The task is to find, among 11 crystals that contain fluorine, a crystal with a minimum direct gap of 1.06 eV, within 0.20 eV. Candidates are calculated one at a time with PBEsol in VASP 6.6.1.

The candidates and their known mean atomic mass are as follows.

| candidate | structure | mean atomic mass (u) |
|---|---|---|
| LuF3 | ReO3 type | 58.0 |
| SnF3 | Fm-3m | 43.9 |
| NbSe2F | P2_12_12_1 | 67.5 |
| Na6AlGaF12 | R-3m | 23.1 |
| Rb2MgZnF6 | P4/mmm | 37.5 |
| Ba4P2ClF | C2/m | 83.2 |
| AlAgPt2F12 | P-1 | 47.1 |
| Li2YTe2F | Cmmm | 62.8 |
| LiAgF2 | R-3m | 38.2 |
| Na2LiScF6 | Fm-3m | 21.2 |
| Ga4P3F3 | Cm | 42.9 |

Among crystals that contain fluorine, those with a higher mean atomic mass have mostly had a smaller minimum direct gap in earlier results, and the search uses this as a guide.

The first candidate is Ga4P3F3, with a calculated minimum direct gap of 1.92 eV. Too high. Moving to a higher mean atomic mass, the next candidate is AlAgPt2F12 (47.1 u), with a result of 1.43 eV. The value lies above the target, so LuF3, whose mean atomic mass is higher at 58.0 u, is calculated next. It gives 6.10 eV. With LuF3, the result moved away from the target instead of toward it. The mean atomic mass evidently does not account for everything, and the search continues. With the result too high, the search turns to a higher mean atomic mass. Ba4P2ClF, with 83.2 u, gives 0.99 eV. The result agrees with the target of 1.06 eV within the tolerance. The search ends with this crystal.